# Which of the crystals that contain oxygen has the wanted bulk modulus?

Using PBE calculations in VASP, one crystal at a time, we look among 13 crystals that contain oxygen for a bulk modulus of 52 GPa, within 5 GPa.

From earlier calculations we have the formation energy for each candidate. These values are shown below.

```
candidate    structure  formation energy (eV/atom)
Ba2CaWO6          I4/m                       -2.83
CaTiSO2           P3m1                       -2.52
CsAlSO            Imma                       -1.87
LaYScAlO6           R3                       -3.39
Zr8O13             R-3                       -3.11
LiTaO3             R3c                       -2.73
ZrSiO4           F-43m                       -3.04
ScCuTeO           Pmm2                       -1.38
K8SeO3           Pm-3m                       -0.98
SnO2               R32                       -1.28
BaNaTiBiO6       F-43m                       -2.05
Li2MgPbP2O8        P-3                       -2.34
ScInO3        P6_3/mmc                       -2.50
```

Earlier results for crystals that contain oxygen show that formation energy and bulk modulus mostly move in opposite directions, so that a higher formation energy tends to go with a smaller value of bulk modulus. We use this to guide the choice among the candidates.

For Li2MgPbP2O8, our first candidate, the result is 90 GPa. This is too high, so we turn to a crystal with a higher formation energy: CsAlSO, whose formation energy is -1.87 eV/atom. It gives 53 GPa. This crystal is therefore the one we were looking for.